At which biaxial strain in the (0001) plane does the strain normal to the plane of Ti (hcp) come to 1.448 %, within 0.100 %? The following runs with PBEsol in Quantum ESPRESSO settle this. The available settings are -1.6, -0.8, +0.8 and +1.6 %. Calculations at any other setting cannot be requested.

The first run, at -0.8 %, gives 0.734 %. The next run uses -1.6 %. It was chosen because the value so far is too low and because a crystal that is stretched in a plane usually gets thinner across it. The result is 1.436 %. With that, the target is reached within the tolerance and the workflow stops.